Locating a prescribed defect formation energy among hafnium vacancies

The task is to identify, among 15 hafnium vacancies, one with a defect formation energy of 8.21 eV within 0.30 eV. Calculations with PBEsol in VASP are carried out for one candidate at a time. The maximum shift of a host atom of each candidate is known from earlier calculations and is listed below.

```
candidate,crystal structure,defect,max. shift of a host atom (Å)
ZrHfN2,P-6m2,"Hf vacancy, cell of 35 atoms",0.113
Hf2NbC3,I4/mmm,"Hf vacancy, cell of 29 atoms",0.117
Hf3Ge2,P4/mbm,"Hf vacancy (6-fold site), cell of 29 atoms",0.153
ZrHfTi2N4,Pmm2,"Hf vacancy, cell of 31 atoms",0.090
HfTaSi,Pnma,"Hf vacancy, cell of 23 atoms",0.090
HfNb3N4,P-6m2,"Hf vacancy, cell of 31 atoms",0.054
ZrHfSi2,Pmn2_1,"Hf vacancy, cell of 31 atoms",0.115
HfTa2NbC4,I4/mmm,"Hf vacancy, cell of 31 atoms",0.086
HfC,zinc blende,"Hf vacancy, cell of 31 atoms",0.341
ZrHf2NbO8,Amm2,"Hf vacancy, cell of 23 atoms",1.026
ZrHf2TiSi8,C222,"Hf vacancy, cell of 23 atoms",0.215
HfTiSi4,Amm2,"Hf vacancy, cell of 29 atoms",0.239
ZrHf2TiO8,Cmmm,"Hf vacancy, cell of 23 atoms",0.957
HfSiC2,P3m1,"Hf vacancy (site 1 of 3), cell of 35 atoms",0.199
Hf3NbO8,Pmm2,"Hf vacancy (site 1 of 2), cell of 23 atoms",0.536
```

Among hafnium vacancies, earlier results indicate that a larger maximum shift of a host atom mostly goes with a higher defect formation energy. The selection of candidates is guided accordingly.

The search started from the Hf vacancy in ZrHf2TiO8, for which the calculated defect formation energy is 15.40 eV. Because the result is too high, a candidate with a smaller maximum shift of a host atom followed, namely the Hf vacancy in HfTiSi4 with 0.239 Å. The calculated value is 3.20 eV. A linear estimate from the last two results suggests a maximum shift of a host atom of roughly 0.534 Å. The closest remaining candidate is the Hf vacancy in Hf3NbO8, with 0.536 Å, whose calculation yielded 9.99 eV. The result lies above the target. Accordingly, the Hf vacancy in HfC was selected, whose maximum shift of a host atom of 0.341 Å is smaller. Its calculation yielded 8.44 eV. The result matches the target of 8.21 eV, so this is the crystal that was looked for.